Which of the crystals of space group I4/mmm has the wanted degree of spin polarisation near the Fermi level

We look for a crystal among 12 crystals of space group I4/mmm whose degree of spin polarisation near the Fermi level is 58.78 %, to within 2.00 %. Candidates are calculated one by one with r2SCAN in the unnamed code.

Earlier calculations provide the mean nearest-neighbour distance for all candidates. They are collected here.

```
candidate,mean nearest-neighbour distance (Å)
Al2Ni5Pt,2.53
ThFe2,2.65
VAl2,2.63
VCd3,2.98
MnAu2,2.78
MnCo5Ni2,2.50
ThMn2,2.76
Fe4Co3Ni,2.45
Ba2Fe2Se2Br2O,2.74
Al2Ni5Pd,2.53
MnCo5Pt2,2.61
MnCo5Pd2,2.60
```

For crystals of space group I4/mmm, earlier results suggest that a larger mean nearest-neighbour distance usually comes with a lower degree of spin polarisation near the Fermi level, and the search follows this.

The first candidate is MnCo5Pd2, whose degree of spin polarisation near the Fermi level comes out at 49.57 %.

Since the value falls short of the target, Al2Ni5Pt was taken next because of its smaller mean nearest-neighbour distance of 2.53 Å. The result is 60.43 %.

This is the crystal we were looking for, and the search ends here.